### Protocol: setting the band gap of Na6WSnO8 (P2) through the biaxial strain in the (001) plane

At which biaxial strain in the (001) plane does the band gap of Na6WSnO8 (P2) reach 3.01 eV, within 0.01 eV? This is answered by calculations with r2SCAN in the unnamed code. The geometries come from a prior relaxation with PBEsol, a method other than the one used for the properties. Within this protocol, a run can be made at each of -1.2, 0, +1.2 and +2.4 %, and at no setting outside this list.

The first run, at 0 %, gives 3.05 eV. A second run at -1.2 % is needed, as the value is too high and one point alone cannot show which way to go. It yields 3.09 eV. A straight line through the last two runs reaches the target at about +1.2 %. The nearest available setting is +1.2 %, which gives 3.00 eV. That is within the tolerance, and no further run is needed.

Each run mentioned above appears once in the table below, in the order of execution.

| strain (%) | band gap (eV) |
|---|---|
| 0 | 3.05 |
| -1.2 | 3.09 |
| 1.2 | 3.00 |